Goal: among 11 crystals of space group Fm-3m, find one whose density of states near the Fermi level is 0.5 states/eV per atom, allowing 0.1 states/eV per atom either way. We run PBEsol in Quantum ESPRESSO 7.5 for one candidate at a time.

Earlier calculations give the mean nearest-neighbour distance for each candidate:

| candidate | mean nearest-neighbour distance (Å) |
|---|---|
| LiPt7 | 2.738 |
| K2MnAuF6 | 2.195 |
| Ba2FePbO6 | 2.127 |
| LaYTi2S6 | 2.507 |
| Ba2ZrNbO6 | 2.211 |
| K2TaCl6 | 2.627 |
| CaRu2GeO6 | 2.091 |
| Sr2CrFeSe6 | 2.619 |
| Sr2FeMoO6 | 2.103 |
| Li3Au | 2.691 |
| Sr2FeMoSe6 | 2.637 |

To choose among the candidates, we lean on earlier results for crystals of space group Fm-3m. In those, a larger mean nearest-neighbour distance mostly came with a higher density of states near the Fermi level. The first candidate is Sr2FeMoSe6, and its density of states near the Fermi level comes out as 0.9 states/eV per atom. To bring the value down, we choose a crystal with a smaller mean nearest-neighbour distance, namely Ba2ZrNbO6 (2.211 Å). The result is 0.2 states/eV per atom. Since that falls short, we go for a larger mean nearest-neighbour distance. LaYTi2S6, with a mean nearest-neighbour distance of 2.507 Å, gives 0.4 states/eV per atom. With 0.4 states/eV per atom, LaYTi2S6 is within range of 0.5 states/eV per atom. The search needed three runs.